### Matching a target estimated Vickers hardness within crystals of space group Amm2 that contain antimony

The search covers 10 crystals of space group Amm2 that contain antimony. The goal is an estimated Vickers hardness of 4.9 GPa within 0.2 GPa, calculated for each candidate in turn with r2SCAN in VASP. Previous calculations supply the bulk modulus of all candidates, listed below.

```
candidate   bulk modulus (GPa)
AlIn3SbP3                64.28
AlGa3SbP3                75.11
AlIn3Sb2P2               57.74
Ga4SbP3                  75.86
Al3GaSb4                 55.38
AlB3Sb4                  82.96
In4SbP3                  59.79
B4SbP3                  146.81
GaIn3Sb4                 45.26
GaB3Sb4                  84.41
```

Past results for crystals of space group Amm2 that contain antimony guide the search. In these crystals a higher bulk modulus mostly means a higher estimated Vickers hardness.

The search begins with In4SbP3. The calculation yields an estimated Vickers hardness of 4.5 GPa.

The value is too low. Next is AlIn3SbP3, whose bulk modulus of 64.28 GPa is higher, and the result is 5.1 GPa.

The value is close enough to 4.9 GPa, so this crystal is the answer.